At which biaxial strain in the (010) plane does the volume per atom of ZrTiO4 (C2/m) come to 13.393 Å³, within 0.020 Å³? I settle this with PBEsol calculations in VASP. My calculations are restricted to the settings -0.75, 0, +0.75 and +1.5 %, so I cannot evaluate any value in between.

I start at −0.75 %. The result is 13.136 Å³. The result so far is too low. Since stretching a crystal usually gives it more volume, I move to 0 %, which gives 13.259 Å³. The linear estimate from the last two runs is about +0.82 %. The closest setting is +0.75 %. It gives 13.381 Å³. That meets the target of 13.393 Å³ within the tolerance, and the search ends after three runs.